Task: find the biaxial strain in the (001) plane at which BaSrTi2O6 (P4/mmm) has a density of 5.61 g/cm³ (tolerance 0.02 g/cm³). Method: PBEsol, in the unnamed plane-wave code. Runs can be made only at -2, -1, 0, +1 and +2 %.

First run, at 0 %: 5.70 g/cm³. The value so far is too high. Since stretching a crystal usually lowers its density, the next setting is +1 %, on the side this indicates. It gives 5.62 g/cm³. This is within the tolerance, and the search ends.